To find a maximum zone-centre phonon frequency without LO shift of 318.3 cm⁻¹, within 20.0 cm⁻¹, among 14 crystals that contain tellurium, we evaluate the candidates one at a time with MACE-MPA-0 in MACE 0.3.16. The following table reports the mean nearest-neighbour distance of each candidate as known from earlier calculations.

```
candidate     structure  mean nearest-neighbour distance (Å)
BiSbTe3            Immm                               3.1108
NaMn2InTe4        I-42m                               2.8128
Ge4Te3Se         P4/mmm                               2.9177
Be3HgTe2S2          R3m                               2.3364
Pt6TeSe5            R32                               2.5919
BaTeO4            F-43m                               2.0884
Ni2PtTeO6            R3                               2.0709
Cd5TeSe2S2        I-4m2                               2.6621
RbSrLaTeO6        F-43m                               2.2157
Bi2Sb2Te3Se3         Pm                               2.7811
GaInTeSe           Fmmm                               2.7422
GaAgTeSe           Fmmm                               2.6846
Mg3TeSeS           Imm2                               2.5896
LiBTe2              R3m                               2.3385
```

The search draws on a trend among crystals that contain tellurium: in earlier results, those with a larger mean nearest-neighbour distance mostly show a lower maximum zone-centre phonon frequency without LO shift.

A calculation for Be3HgTe2S2, the first candidate, yields 513.7 cm⁻¹. Too high, so we pick a crystal with a larger mean nearest-neighbour distance. The choice is Pt6TeSe5, at 2.5919 Å, which gives 178.8 cm⁻¹. The last two results, joined by a straight line, reach the target at a mean nearest-neighbour distance of about 2.4855 Å. Next comes Mg3TeSeS, the closest left at 2.5896 Å, which gives 312.8 cm⁻¹. With this result, the search has found the crystal it looks for.